The task is to tune the biaxial strain in the (111) plane for Be4TeO7 (F-43m) until its minimum direct gap is 2.147 eV, give or take 0.008 eV. Each run is an r2SCAN calculation in VASP. The crystal structures were relaxed beforehand with PBEsol. Only -1.5, -1, -0.5 and 0 % can be used as settings.

First run: -1 %. Result: 2.257 eV. The result lies above the target. To see which way to move, we run at -1.5 %. The value there is 2.309 eV. A straight line through the last two runs reaches the target at about +0.06 %. The nearest available setting is 0 %. It gives 2.149 eV. This is within the tolerance. The search ends after three runs.

The table lists all runs described above, in the order they were made.

```
strain (%)	minimum direct gap (eV)
-1	2.257
-1.5	2.309
0	2.149
```